Goal: among 14 crystals that contain indium, find one with a shear modulus of 12.2 GPa (tolerance 3.0 GPa). Each candidate is calculated separately in MACE 0.3.16 at the MACE-MPA-0+D3(BJ) level. The table below gives the volume per atom of the candidates as found in earlier calculations.

```json
[
  {"candidate": "GaIn7Te4Se4 (Pm)", "volume per atom (Å³)": 31.98},
  {"candidate": "AlInO3 (R-3)", "volume per atom (Å³)": 10.62},
  {"candidate": "AlInSe3 (R32)", "volume per atom (Å³)": 22.75},
  {"candidate": "In3As2P (Cmc2_1)", "volume per atom (Å³)": 27.65},
  {"candidate": "Ga3InSe2S2 (P3m1)", "volume per atom (Å³)": 24.69},
  {"candidate": "MgSc3HfIn3O12 (C2)", "volume per atom (Å³)": 14.53},
  {"candidate": "Ga5InP6 (Cm)", "volume per atom (Å³)": 21.22},
  {"candidate": "Y2InN3 (C2/m)", "volume per atom (Å³)": 13.81},
  {"candidate": "LiInBiSb7Te14 (Pm)", "volume per atom (Å³)": 30.95},
  {"candidate": "In6SbAsP4 (Cm)", "volume per atom (Å³)": 27.51},
  {"candidate": "GaInSe2 (Pmn2_1)", "volume per atom (Å³)": 27.29},
  {"candidate": "In5SbAs2P2 (R3m)", "volume per atom (Å³)": 28.63},
  {"candidate": "Al3In3Sb3As2P (Cm)", "volume per atom (Å³)": 27.68},
  {"candidate": "NbInC2 (P6_3mc)", "volume per atom (Å³)": 15.40}
]
```

Guide for the choice: in earlier results for crystals that contain indium, a larger volume per atom mostly comes with a lower shear modulus.

For LiInBiSb7Te14, taken first, the shear modulus is 17.9 GPa. To bring the value down, GaIn7Te4Se4 is chosen (volume per atom 31.98 Å³, larger). Result: 12.1 GPa. Close enough to 12.2 GPa, so this crystal is the answer. Stopped after two runs.